**Selecting from crystals that contain lithium by minimum direct gap**

We now ask which of 11 crystals that contain lithium has a minimum direct gap of 2.667 eV, within 0.100 eV, calculating the minimum direct gap for one candidate at a time with HSE06 in VASP. The starting point for these calculations was a set of structures already relaxed with PBEsol.

The table below lists the mean atomic mass of every candidate, which is known in advance.

```
candidate,mean atomic mass (u)
Li6AsN (P-6m2),16.3
Li2CuSb (F-43m),49.8
Li2HgSiTeSe3 (Cm),75.9
LiH (P6_3/mmc),4.0
Li2VBiO6 (R3),37.0
Li2GaRhO4 (P-3m1),31.3
Cs2LiSbBr6 (P4/mmm),87.4
LiCuO2 (C2/m),25.6
LiAlS2 (P3m1),24.5
Li2TiF6 (P4_2/mnm),19.5
NaLiHgTe2 (P-4m2),97.1
```

Among crystals that contain lithium, a higher mean atomic mass has mostly gone together with a smaller minimum direct gap in earlier results. We use this trend to decide which candidate to try next.

Our first choice is Li2HgSiTeSe3, for which we obtain 1.968 eV.

To raise the result, a candidate with a lower mean atomic mass is selected: Li2VBiO6 (37.0 u), giving 2.454 eV.

By a linear estimate from the last two results, the target should lie at a mean atomic mass of about 20.0 u. The candidate left that comes nearest is Li2TiF6, with 19.5 u, and its result is 6.697 eV.

A straight line through the last two results puts the target at a mean atomic mass of about 36.1 u. Of the crystals left, Li2GaRhO4 comes nearest, with 31.3 u, and it gives 2.557 eV.

The straight line through the two most recent results reaches the target at a mean atomic mass of about 31.0 u. Choosing the nearest remaining crystal, LiCuO2 with 25.6 u, we find 2.754 eV.

That falls within the tolerance, so the search ends here with this crystal after five runs.